The search covers 10 films that contain nickel, with the aim of finding a maximum atomic spin moment of 0.562 μB (tolerance 0.100 μB). Candidates were calculated one after another with PBE in VASP. The density of states near the Fermi level of each candidate, taken from earlier calculations, is listed below.

| candidate | crystal structure | film | DOS within 0.2 eV of the Fermi level (states/eV per atom) |
|---|---|---|---|
| NiPd5(10-10) | P-3m1 | 9.6 Å | 1.781 |
| MnInNi2(110) | Heusler | 4.3 Å | 0.678 |
| FeCoNi(100) | Imm2 | 6.2 Å | 1.173 |
| Fe5Ni(11-20) | R-3m | 7.8 Å | 1.080 |
| Ni6PtGe(111) | – | 8 Å, Ge at the surface | 1.535 |
| NiPt3(111) | Cu3Au type | 9.0 Å | 1.712 |
| Ni2H(11-20) | R-3m | 6.4 Å | 1.098 |
| Ti4Ta2Ni3(111) | – | 10 Å, Ta at the surface | 1.634 |
| Al2FeNi3(110) | – | 12 Å, Fe at the surface | 0.683 |
| MnGaNi2(100) | I4/mmm | 3.8 Å | 0.593 |

The choice of candidates relied on earlier results for films that contain nickel, in which the maximum atomic spin moment is mostly smaller where the density of states near the Fermi level is higher.

1. The first candidate is MnGaNi2(100), with a maximum atomic spin moment of 3.910 μB.
2. To lower the result, a candidate with a higher density of states near the Fermi level was selected: Ti4Ta2Ni3(111), with 1.634 states/eV per atom. It gives 0.349 μB.
3. Connecting the last two results by a straight line gives a density of states near the Fermi level of about 1.572 states/eV per atom for the target. The next candidate, Ni6PtGe(111) (1.535 states/eV per atom), gives 0.495 μB.

This crystal meets the criterion, and the search stops here.